At which share of Nb replaced by W does the mean nearest-neighbour distance of Nb (bcc) reach 2.777 Å, within 0.006 Å? Calculations with PET-MAD-S 1.6 in UPET 0.3.1 are used to find it. The available settings are 0, 25, 50, 75 and 100 %, and runs at any other setting are not possible.

A first calculation at 50 % yields 2.808 Å. The value is too high, and a single point gives no direction. A second run at 25 % gives 2.836 Å.

The last two results, joined by a straight line, reach the target at about 78 %. At 75 %, the nearest available setting, the result is 2.774 Å. That meets the target of 2.777 Å. Search complete.

The following table gives all runs in the order in which they were carried out.

| share replaced (%) | mean nearest-neighbour distance (Å) |
|---|---|
| 50 | 2.808 |
| 25 | 2.836 |
| 75 | 2.774 |